Using PBEsol in the unnamed code, the elastic constant C12 was computed candidate by candidate to find, among 11 crystals that contain lead, one at 59 GPa within 3 GPa.

Earlier calculations had provided the mean nearest-neighbour distance for every candidate, as summarised in the following table.

| candidate | structure | mean nearest-neighbour distance (Å) |
|---|---|---|
| Pb6As3P | R-3m | 2.9279 |
| ZnCu2PbS4 | I-42m | 2.3181 |
| Ba2SnPbO6 | P4/mmm | 2.2475 |
| PdPb | NiAs type | 2.7825 |
| MgPb2Br6 | P-31m | 2.7644 |
| PbS | zinc blende | 2.8333 |
| Sn3PbSe4 | Pm-3m | 2.9971 |
| Pb2SeS | R-3m | 2.9819 |
| BaTi2PbO6 | Fm-3m | 2.1359 |
| CdPbSe2 | P4/mmm | 2.9354 |
| Ge11Pb3 | R3m | 2.5307 |

Candidates were chosen according to earlier findings for crystals that contain lead, in which a larger mean nearest-neighbour distance mostly accompanied a lower elastic constant C12.

The first candidate was Pb2SeS, with a calculated elastic constant C12 of 29 GPa.

The result fell short of the target, so a candidate with a smaller mean nearest-neighbour distance was calculated next. For MgPb2Br6, with 2.7644 Å, the result was 25 GPa.

Contrary to the guiding tendency, the result for MgPb2Br6 moved away from the target. Factors other than the mean nearest-neighbour distance evidently played a role, and the search continued. As the result was too low, Ge11Pb3 followed, with a smaller mean nearest-neighbour distance of 2.5307 Å. It gave 33 GPa.

To raise the result, we selected Ba2SnPbO6, whose mean nearest-neighbour distance of 2.2475 Å was smaller, and obtained 68 GPa.

A straight line through the last two results placed the target at a mean nearest-neighbour distance of about 2.3203 Å. Of the remaining candidates, ZnCu2PbS4 came closest, with 2.3181 Å, and gave 62 GPa.

This value fell within the tolerance, so the crystal was accepted and the search was concluded.